# Searching crystals of two elements for a wanted density

This section looks for a crystal among 10 crystals of two elements whose density is 9.07 g/cm³, give or take 0.40 g/cm³. Candidates are calculated one by one with r2SCAN in VASP 6.6.1.

Below we list the mean atomic mass, which is already available for all candidates.

| candidate | structure | mean atomic mass (u) |
|---|---|---|
| RuRe | WC type | 143.6 |
| GeO2 | P4_12_12 | 34.9 |
| Tl2Te | CdI2 type | 178.8 |
| NaN3 | R-3m | 16.3 |
| InRh | CsCl type | 108.9 |
| La2Sb | I4/mmm | 133.2 |
| Al3Pt5 | Cmmm | 132.0 |
| NiGe2 | fluorite | 68.0 |
| YN | P6_3/mmc | 51.5 |
| Al2Ru | P-3m1 | 51.7 |

Among crystals of two elements, earlier results indicate that the mean atomic mass and the density tend to rise together. This is used to guide the choice. We begin with Al3Pt5, whose density comes out as 15.06 g/cm³. With the result above the target, we try NiGe2, whose mean atomic mass of 68.0 u is lower. Its result is 7.39 g/cm³. The last result is too low, which points to a crystal with a higher mean atomic mass. For InRh, with 108.9 u, we get 10.94 g/cm³. Taken together, the results and the rule behind the search suggest that the wanted crystal has a mean atomic mass somewhere between 68.0 u and 108.9 u. Among the candidates not yet tried, there is none in that range, and so the search closes without a match. Of everything computed, NiGe2's 7.39 g/cm³ came nearest.